At which strain along [0001] under uniaxial stress does the volume per atom of InAlN2 (P3m1) reach 13.217 Å³, give or take 0.020 Å³? Calculations with PBE in GPAW can answer that. Only -1.5, 0, +1.5 and +3 % are available as settings for the runs.

A first calculation at 0 % yields 13.251 Å³.

The value so far is too high. Since stretching a crystal usually gives it more volume, the next setting to try is -1.5 %, which gives 13.160 Å³. The target of 13.217 Å³ turns out to lie in a gap between two neighbouring settings, -1.5 % and 0 %. Neither result is within the tolerance, so no setting qualifies. The closer one is 0 %, with 13.251 Å³, and a straight-line estimate between them places the target at about -0.6 %.